Of 8 crystals of space group I-4 that contain oxygen, one is sought whose minimum optical phonon frequency is 108.7 cm⁻¹, within 6.0 cm⁻¹. Runs use SevenNet-0 in SevenNet, one candidate after another. From earlier calculations, the candidates have the following values of mean nearest-neighbour distance.

\begin{tabular}{lr}
\hline
candidate & mean nearest-neighbour distance (Å) \\
\hline
ZnAgAsO4 & 1.864 \\
ZrHfGe2O8 & 1.854 \\
BPO4 & 1.484 \\
Hf2SiGeO8 & 1.798 \\
BiAsO4 & 1.812 \\
ZnAgPO4 & 1.741 \\
LiGeBO4 & 1.604 \\
ZnAgSbO4 & 1.993 \\
\hline
\end{tabular}

For crystals of space group I-4 that contain oxygen, earlier results link a larger mean nearest-neighbour distance with a lower minimum optical phonon frequency in most cases. That trend steers the choice of candidate. The first candidate is LiGeBO4, with a minimum optical phonon frequency of 217.2 cm⁻¹. Above the target, so the search moves to a larger mean nearest-neighbour distance. ZnAgAsO4, with 1.864 Å, gives 50.9 cm⁻¹. On a linear estimate the target needs a mean nearest-neighbour distance of about 1.774 Å. Among the remaining candidates, Hf2SiGeO8 is closest at 1.798 Å. Its result is 119.3 cm⁻¹. A straight line through the last two results puts the target at a mean nearest-neighbour distance of about 1.808 Å. Of those left, BiAsO4 comes nearest (1.812 Å) and gives 56.8 cm⁻¹. The search has come to an end with no match for 108.7 cm⁻¹. Judging by the results and the rule behind the search, the mean nearest-neighbour distance ought to be between 1.798 Å and 1.812 Å. None of the untried candidates sits in that band. Of those tried, Hf2SiGeO8 was nearest, with 119.3 cm⁻¹.